### The transverse strain of SiGe (P3m1) as a function of strain along [1-100] under uniaxial stress

Using Tersoff in LAMMPS 22 Jul 2025, I searched for the strain along [1-100] under uniaxial stress that brings the transverse strain of SiGe (P3m1) to -0.222 %, within 0.020 %. The settings are limited to -1, -0.5, +0.5 and +1 %, so any run has to use one of them.

At -1 %, the first run gave 0.224 %. The value so far is too high. Since a crystal that is stretched in one direction usually shrinks across it, I moved to -0.5 %, which gave 0.111 %. Following a straight line through the last two runs leads to about +0.97 %. The nearest available setting, +1 %, gave -0.213 %. Since this lies within the tolerance, no further runs were needed. The search took three runs in total.